## Crystals of space group R3m: picking a crystal by its mean nearest-neighbour distance

Among 8 crystals of space group R3m, you look for a mean nearest-neighbour distance of 1.962 Å, with a tolerance of 0.030 Å. The calculations run one by one in Quantum ESPRESSO with optB88-vdW.

The table below lists the mean atomic mass of every candidate, which is already known.

| candidate | mean atomic mass (u) |
|---|---|
| LiInTe2 | 94.24 |
| RbBrO3 | 42.67 |
| BiSbTeSe2 | 123.26 |
| LiYTe2 | 87.76 |
| LiGaTe2 | 82.97 |
| SbAsTeSe2 | 96.44 |
| RbClO3 | 33.78 |
| RbIO3 | 52.07 |

The choice follows a trend from earlier results for crystals of space group R3m. Where the mean atomic mass is higher, the mean nearest-neighbour distance is mostly larger as well. You start with LiYTe2, which gives 2.848 Å. That is too high, so the next candidate has a lower mean atomic mass: RbClO3, with 33.78 u. It gives 1.828 Å. A linear estimate from the last two results points to a mean atomic mass near 40.87 u. The closest remaining candidate is RbBrO3 (42.67 u), which yields 1.977 Å. That matches the target of 1.962 Å, and the search ends after three runs.